Using UPET at the PET-OMat-S level, we search for the biaxial strain in the (0001) plane that brings the in-plane stress of Ti6SeS5 (P-6m2) to 2.454 GPa within 0.300 GPa. The accessible settings are limited to -1.5, -0.75, +0.75 and +1.5 %.

At −1.5 %, the initial calculation yields −3.483 GPa. Because more stretching needs more tensile stress, a result that is too low points to −0.75 % as the next setting. This run gives −1.588 GPa. A straight line through the last two runs reaches the target near +0.85 %. The nearest available setting, +0.75 %, gives 1.240 GPa. From a straight line through the two latest results, the target lies near +1.39 %. We use +1.5 %, the closest setting, and obtain 2.381 GPa. Since this matches the target of 2.454 GPa within the tolerance, no further runs are needed.